**The pressure at which WAsBr (P-6m2) attains a prescribed mean nearest-neighbour distance**

This section seeks the pressure for which WAsBr (P-6m2) attains a mean nearest-neighbour distance of 2.6290 Å, allowing a deviation of 0.0010 Å. The mean nearest-neighbour distance is calculated with PBE+D3(BJ) using GPAW. Runs were possible at 0, 1.5, 3 and 6 GPa only, and the discussion below is confined to these settings.

As a starting point, the calculation at 6 GPa gives 2.6036 Å. At 1.5 GPa, the calculation gives 2.6218 Å. This setting was selected because the preceding value was too low and because pressure usually brings the atoms closer together. Drawing a straight line through the two most recent results, the target would be met at approximately -0.3 GPa. The calculation is therefore made at 0 GPa, the nearest available setting, and gives 2.6286 Å. The deviation from the target is within the tolerance. The search is accordingly complete after three runs.